This memo describes a search for the thickness of a film with (11-20) faces at which Mg3Te2S (P3m1) has an electron affinity of 3.055 eV, with a tolerance of 0.006 eV. The calculations use HSE06@PBE in GPAW. The crystal structures used here had previously been relaxed with PBEsol. Only the following settings can be evaluated: 4.4, 6.5, 8.7 and 10.9 Å.

The starting point is 4.4 Å. The result there is 2.830 eV. The first run used the setting at one end of the available range, and its result was too low. Only settings on one side therefore remain, and the next run uses 6.5 Å. It gives 2.967 eV. The last step went in the right direction but not far enough. The next run, at 8.7 Å, gives 3.056 eV. This is within the tolerance of the target, and the search ends.